**Strain along [001] under uniaxial stress needed for a given uniaxial stress in TaW3C2N2 (Cm)**

At what strain along [001] under uniaxial stress is the uniaxial stress of TaW3C2N2 (Cm) equal to -5.33 GPa, within 1.00 GPa? r2SCAN calculations in VASP give the answer. Calculations can be done at -1.6, -0.8, +0.8 and +1.6 % and at no other setting.

At +1.6 % the result is 9.61 GPa. -0.8 % comes next, because more stretching needs more tensile stress and the value so far is too high. It gives -5.29 GPa. That result is close enough to -5.33 GPa. The search stops after two runs.